Which of 12 crystals of space group Pm has a minimum direct gap of 1.137 eV, to within 0.100 eV? The minimum direct gap is obtained candidate by candidate from PBEsol calculations in VASP.

The table below lists the volume per atom of each candidate, taken from earlier calculations.

```
candidate	volume per atom (Å³)
Y3GaN4	15.610
AlIn7AsP7	25.047
CaZrTiPbO6	13.318
Cd2Pb6Se5S3	25.800
AlIn2As3	26.290
Al6Sb3As2P	25.512
HfSiSn2O8	11.140
ScSbTe2S	28.137
Ga7BN8	10.533
Si3Sn3N8	13.226
Zn3PbTe2Se2	28.091
Al2GaBN4	9.478
```

The choice of candidates rests on a trend seen in earlier results for crystals of space group Pm, where a larger volume per atom mostly comes with a smaller minimum direct gap.

The search begins with CaZrTiPbO6, whose minimum direct gap comes out as 2.923 eV. A result above the target calls for a crystal with a larger volume per atom. The next candidate, Cd2Pb6Se5S3 (25.800 Å³), gives 0.409 eV. This is too low, so a crystal with a smaller volume per atom is taken next: AlIn7AsP7, whose volume per atom is 25.047 Å³. It gives 0.581 eV. The value lies below the target. The search therefore moves to Y3GaN4, with a smaller volume per atom of 15.610 Å³, and obtains 1.150 eV. The result matches the target of 1.137 eV within the tolerance, so this is the crystal that was looked for.